Setting pressure so that TiPbSO2 (P4mm) has the wanted density

Question: at which pressure does the density of TiPbSO2 (P4mm) reach 6.72 g/cm³, within 0.07 g/cm³? Answered with PET-MAD-S 1.6 calculations in UPET 0.3.1. Only the settings 0, 5, 10 and 20 GPa are open for runs.

The first run, at 10 GPa, gives 7.23 g/cm³. Current value: too high. It is known that pressure raises the density. This points to 5 GPa as the next setting, and it gives 6.76 g/cm³. That is near enough to 6.72 g/cm³, so the search ends after two runs.